## MnNiAs2 (P-3m1): finding the right biaxial strain in the (0001) plane for a target Fermi velocity

So for MnNiAs2 (P-3m1), we're looking for the biaxial strain in the (0001) plane where the Fermi velocity comes out at 4.822 ×10⁵ m/s, within 0.005 ×10⁵ m/s. The runs are PBE, done in VASP. Runs are possible at -3.6, -2.4, -1.2 and 0 %. That's the full list.

We start at −3.6 %. That gives 4.861 ×10⁵ m/s.

The first run used the extreme setting. Its value came out too high. That leaves one direction. We try −2.4 % and get 4.856 ×10⁵ m/s.

Right direction, too small a step. Next is −1.2 %. Result: 4.821 ×10⁵ m/s.

That is close enough to 4.822 ×10⁵ m/s. The search is done after three runs.